Selection by maximum zone-centre phonon frequency without LO shift among crystals that contain silver

The task is to find which of 15 crystals that contain silver has a maximum zone-centre phonon frequency without LO shift of 216.64 cm⁻¹, within 8.00 cm⁻¹. The maximum zone-centre phonon frequency without LO shift is calculated for one candidate at a time with PBEsol in VASP.

The table below lists the mean nearest-neighbour distance of the candidates, taken from previous calculations.

| candidate | structure | mean nearest-neighbour distance (Å) |
|---|---|---|
| Al3AgPtRh | P4mm | 2.620 |
| SrAg5 | P6/mmm | 2.876 |
| ZnAg2SnS4 | I-4 | 2.383 |
| LaAgW2O8 | C2/m | 1.925 |
| InAgHg2Te4 | I-42m | 2.772 |
| AgCl | CsCl type | 2.883 |
| Ag3P | Pmm2 | 2.785 |
| ZrAg5Sn2 | Pmm2 | 2.909 |
| Ni2AgSn | Heusler | 2.636 |
| AgIr | Cmmm | 2.703 |
| InAgAu2 | I-4m2 | 2.887 |
| Al3Ag | P4/mmm | 2.818 |
| AgAu6 | C2/m | 2.864 |
| MgInAg2 | Heusler | 2.874 |
| AgS | zinc blende | 2.417 |

For crystals that contain silver, previous results indicate that the maximum zone-centre phonon frequency without LO shift is mostly lower when the mean nearest-neighbour distance is larger. This is used to order the candidates. The search began with LaAgW2O8. Its maximum zone-centre phonon frequency without LO shift came out as 917.64 cm⁻¹. The value lies above the target. The next calculation was for InAgAu2, which has a larger mean nearest-neighbour distance (2.887 Å), and the result was 146.07 cm⁻¹. The straight line through the two latest results met the target at a mean nearest-neighbour distance of about 2.799 Å, and Ag3P, at 2.785 Å, was the nearest candidate left. It gave 182.32 cm⁻¹. Drawing a straight line through the previous two results pointed to a mean nearest-neighbour distance of about 2.688 Å. Among those left, AgIr (2.703 Å) was closest. Its result was 198.60 cm⁻¹. A linear estimate from the last two results placed the target at a mean nearest-neighbour distance of about 2.612 Å. The nearest candidate left was Al3AgPtRh (2.620 Å), which gave 352.49 cm⁻¹. A linear estimate from the last two results placed the target at a mean nearest-neighbour distance of about 2.693 Å. The nearest candidate left was Ni2AgSn (2.636 Å), which gave 209.75 cm⁻¹. This identifies the crystal in question, and no further candidates were examined.